### Crystals that contain copper screened for a given formation energy

This page records a search among 9 crystals that contain copper for a formation energy of -0.57 eV/atom, within 0.06 eV/atom. Each candidate is calculated in turn with LDA in CP2K. Already available for all candidates is the mean atomic mass, as listed below.

| candidate | mean atomic mass (u) |
|---|---|
| Al2CuSnS5 (P3m1) | 44.06 |
| LaNiCu4 (Cmmm) | 75.30 |
| AlCuSe2 (Amm2) | 62.12 |
| In2CuAgS4 (P-4m2) | 66.16 |
| CuSbSe2 (P3m1) | 85.81 |
| CuBiTe2 (R3m) | 131.93 |
| Sc2CuSeS3 (P-6m2) | 46.94 |
| TiCu2 (Cmcm) | 58.32 |
| Al2GaCu3O6 (C2/m) | 34.19 |

Previous calculations on crystals that contain copper mostly show a higher formation energy for those with a higher mean atomic mass. The search was guided accordingly.

1. For Al2GaCu3O6, the first candidate, a formation energy of -2.07 eV/atom is calculated.
2. The value lies below the target, and a candidate with a higher mean atomic mass is taken: LaNiCu4 (75.30 u), which gives -0.16 eV/atom.
3. Fitting a straight line to the last two results gives a mean atomic mass of about 66.48 u. So In2CuAgS4 is next, at 66.16 u. Its result is -0.57 eV/atom.

Since the result lies within the tolerance of the target, the search among the crystals is ended here, after three runs.